**Finding the share of Sb replaced by As at which LiAgSnSb2 (P-4m2) reaches the wanted lattice parameter c**

The task is to find the share of Sb replaced by As giving LiAgSnSb2 (P-4m2) a lattice parameter c of 6.333 Å, to within 0.020 Å. Runs are done with PBE in Quantum ESPRESSO 7.5. The available settings are limited to 0, 25, 50, 75 and 100 %.

Run 1 at 50 % gives 6.151 Å. This falls short of the target. To learn the direction, we run at 100 % and get 6.010 Å. Wrong direction. We switch to the other side, 25 %, and get 6.230 Å. The change went the right way but not far enough. Moving on to 0 % gives 6.331 Å. The result meets the target of 6.333 Å within tolerance, and the search is complete.